This section determines the share of N replaced by C that brings the density of ZrN (rock salt) to 6.615 g/cm³ within 0.030 g/cm³. The calculations use PBE in CP2K 2026.2. Our calculations admit no settings other than 0, 25, 50, 75 and 100 %.

A first calculation at 75 % returns 6.749 g/cm³. We are above the target but cannot yet tell which way to move, so we calculate at 100 % as well. This gives 6.604 g/cm³. The result is close enough to the target of 6.615 g/cm³, so no further run is needed. To reach exactly 6.615 g/cm³, interpolation between the runs suggests about 98.1 %.